Selecting by change in volume per atom from a set of zirconium-doped crystals

Among 8 zirconium-doped crystals, one with a change in volume per atom of -0.6 %, within 0.1 %, is to be found. Candidates are calculated one by one with CHGNet 0.3.0+D3(BJ) in the chgnet package. From earlier calculations we already know the distance to the site's neighbours of every candidate. These values are collected in the following table.

```
candidate     crystal structure                      defect  mean distance to neighbours (Å)
LaYTa2O8                     P2  Zr-doped, cell of 24 atoms                             2.16
AlGaO3                      R32  Zr-doped, cell of 40 atoms                             2.11
Li2TaNbO6                   R-3  Zr-doped, cell of 40 atoms                             2.09
ScTaO4                   I4_1md  Zr-doped, cell of 36 atoms                             2.11
Sc2AlGaO6                    R3  Zr-doped, cell of 40 atoms                             2.12
Hf3SeS5                    P3m1  Zr-doped, cell of 36 atoms                             2.62
LuYAl2O6                   Imm2  Zr-doped, cell of 40 atoms                             2.17
Bi2Sb2Te3Se3                R3m  Zr-doped, cell of 30 atoms                             2.72
```

Since earlier results for zirconium-doped crystals show the change in volume per atom mostly falling as the distance to the site's neighbours rises, we choose candidates with this in mind. The first candidate is Zr-doped LaYTa2O8, and its change in volume per atom comes out as 1.2 %. We are above the target, so we move to Zr-doped Hf3SeS5, with a larger distance to the site's neighbours of 2.62 Å. Its result is 0.4 %. The result is above the target. The next candidate should have a larger distance to the site's neighbours, so we take Zr-doped Bi2Sb2Te3Se3 (2.72 Å) and obtain -0.7 %. This is the crystal we were looking for, so the search ends after three runs.